# The volume per atom of AgAu3Pd2 (C2/m) and the biaxial strain in the (001) plane needed to hit the target

I wanted to find the biaxial strain in the (001) plane at which AgAu3Pd2 (C2/m) has a volume per atom of 15.954 Å³ (tolerance 0.010 Å³), so I ran VASP with PBEsol at several settings. Any run I do has to be at one of -0.5, 0, +0.5 and +1 %, as no other settings are possible.

Starting at 0 %, I got a value of 16.043 Å³.

The last result was too high, and since stretching a crystal usually gives it more volume, −0.5 % was the sensible next setting. That run gave 15.960 Å³.

Close enough to the target, so I stopped here.